Effect of biaxial strain in the (001) plane on the in-plane stress of Si2GeSnO8 (P1)

The question is which biaxial strain in the (001) plane brings the in-plane stress of Si2GeSnO8 (P1) to −1.817 GPa, within 0.200 GPa. It is answered with PET-OMat-S in UPET. The data set covers -3, -1.5, +1.5 and +3 % and no other settings.

First run: at +1.5 %, 1.450 GPa. The last value was too high. It is known that more stretching needs more tensile stress. The next run therefore uses −3 %, and the result is −1.800 GPa. That is within the tolerance. In total the search took two runs.